### ZrGeO4 (I-4m2): the biaxial strain in the (110) plane required for a given volume per atom

It was to be found at which biaxial strain in the (110) plane the volume per atom of ZrGeO4 (I-4m2) comes to 12.216 Å³, within 0.020 Å³. For this, calculations were run with LDA in GPAW 26.7.0. Only 0, +1.5, +3 and +4.5 % are available as settings for these runs.

First, a run at 0 % was made, giving 12.065 Å³. It is known that stretching a crystal usually gives it more volume. With the current value too low, the search was therefore moved to +1.5 %, where 12.212 Å³ was found. This agrees with the target of 12.216 Å³ within the tolerance. In total, two runs were made.